Sought: a crystal among 10 crystals of space group Pmn2_1 that contain oxygen with an effective electron mass of 0.410 mₑ, to within 0.020 mₑ. Calculations use PBEsol in the unnamed plane-wave code, one candidate after another. Earlier calculations give the band gap of each candidate, as listed below.

```
candidate	band gap (eV)
HfWO5	0.99
ScInO3	2.30
ScTaO4	4.09
Li2CdSiO4	2.90
YScO3	2.17
SiGeO4	2.90
LuTaO4	4.35
LaTaO4	4.01
ZrGeO4	1.97
ScGaO3	3.03
```

For crystals of space group Pmn2_1 that contain oxygen, earlier results show that the effective electron mass is mostly larger when the band gap is larger, so the next candidate is chosen with that in mind.

The first calculation, for LaTaO4, gives 0.783 mₑ. That lies above the target. Choosing a smaller band gap leads to Li2CdSiO4, at 2.90 eV, which gives 0.413 mₑ. Its result matches the target of 0.410 mₑ within the tolerance, and the search stops after two runs.